## Films that contain tin: search for a crystal with the required electron affinity

Which of 15 films that contain tin has an electron affinity of 5.4 eV, within 0.1 eV? Candidates were calculated one at a time using PBEsol in Quantum ESPRESSO 7.5.

Earlier calculations had given the following values of mean nearest-neighbour distance for the candidates.

| candidate | crystal structure | film | mean nearest-neighbour distance (Å) |
|---|---|---|---|
| SnSe(110) | rock salt | 8.4 Å | 2.771 |
| SnSiO4(010) | P2_1/c | 6.8 Å | 1.781 |
| ZnSnP2(110) | I-42d | 6.0 Å | 2.378 |
| Ba2Sn(010) | Pnma | 5.5 Å | 3.408 |
| HfSnO4(010) | P2_1/c | 9.6 Å | 2.011 |
| KSnAs(10-10) | P6_3mc | 3.6 Å | 2.784 |
| ZrPdSn(110) | half-Heusler | 4.5 Å | 2.616 |
| Sn3Se2S(10-10) | P-3m1 | 7.2 Å | 2.714 |
| CdSnO3(0001) | R-3 | 5.0 Å | 2.081 |
| GeSnO4(100) | P-42_1m | 6.9 Å | 1.890 |
| MgSnO2(010) | P2_1/m | 3.5 Å | 2.003 |
| HfSnS4(010) | Pc | 6.3 Å | 2.447 |
| ZnSnSb2(110) | I-42d | 4.4 Å | 2.653 |
| TiSnO4(100) | Pmn2_1 | 7.7 Å | 1.911 |
| SnPbSeS(11-20) | R3m | 8.4 Å | 2.694 |

Earlier results for films that contain tin showed that those with a larger mean nearest-neighbour distance mostly had a smaller electron affinity. This trend was used to choose the next candidate.

The initial candidate, Ba2Sn(010), yielded an electron affinity of 2.1 eV. Since the value fell short of the target, HfSnO4(010) was chosen for its smaller mean nearest-neighbour distance of 2.011 Å. The result was 5.4 eV. The requirement was met, and no further crystals were examined.